The task is to find the pressure at which the mean nearest-neighbour distance of HfSnSe2S2 (P3m1) reaches 2.593 Å, within 0.001 Å, using MACE-MPA-0+D3(BJ) calculations in MACE 0.3.16. Only the settings 0, 1, 2 and 4 GPa were available for the runs.

Starting at 4 GPa, the calculation gives 2.574 Å. It is known that pressure usually brings the atoms closer together. With the current value too low, this points to 2 GPa, and the result there is 2.586 Å.

Drawing a straight line through the last two results puts the target at about 0.8 GPa. Of the available settings, 1 GPa is nearest, and it gives 2.593 Å. That result lies close enough to 2.593 Å, so no further run is needed.

The complete set of runs, in the order in which they were made, is given in the table below.

| pressure (GPa) | mean nearest-neighbour distance (Å) |
|---|---|
| 4 | 2.574 |
| 2 | 2.586 |
| 1 | 2.593 |